This search goes through 10 sheets that contain tin to find one with an electron affinity of 3.818 eV within 0.070 eV. Candidates are calculated one by one using PBE+D3(BJ) in Quantum ESPRESSO.

Here are the band gaps of the candidates, all from earlier calculations.

| candidate | form | band gap (eV) |
|---|---|---|
| ZnSnBr6 | 2 layers | 1.9 |
| GeSn3S8 | single layer | 1.2 |
| Na2SnH6O6 | single layer | 3.9 |
| SnS2 | 5 layers | 1.3 |
| SnPb3I8 | 2 layers | 2.2 |
| SnPbI4 | 3 layers | 2.0 |
| SnSe2 | parallel, Se over Se | 0.7 |
| GeSnSe4 | single layer | 0.2 |
| Sn2BrN | 2 layers | 0.4 |
| GeSnS4 | single layer | 1.0 |

The choice is guided by what earlier results show for sheets that contain tin: where the band gap is larger, the electron affinity is mostly smaller.

The search begins with ZnSnBr6. Its electron affinity is 5.189 eV.

The value is above the target, so we go to a larger band gap. Na2SnH6O6, with 3.9 eV, gives 2.071 eV.

Since the result is too low, the next candidate should have a smaller band gap. We take SnPb3I8 (2.2 eV) and get 3.801 eV.

Its value is close enough to 3.818 eV, which makes it the crystal we wanted. The search took three runs.